Looking for the strain along [110] under uniaxial stress that gives W7Mo (P-4m2) a density of 17.192 g/cm³ (within 0.020 g/cm³). Using EAM in LAMMPS 22 Jul 2025. The available settings are -3, -1.5, 0, +1.5 and +3 %. Nothing in between can be run.

First calculation at 0 % gives 17.284 g/cm³. +3 % is next, because stretching a crystal usually lowers its density and the value so far is too high. It gives 17.085 g/cm³. From a straight line through the last two results: about +1.4 %. Nearest setting, +1.5 %, gives 17.184 g/cm³. Close enough to 17.192 g/cm³. Search done after three runs.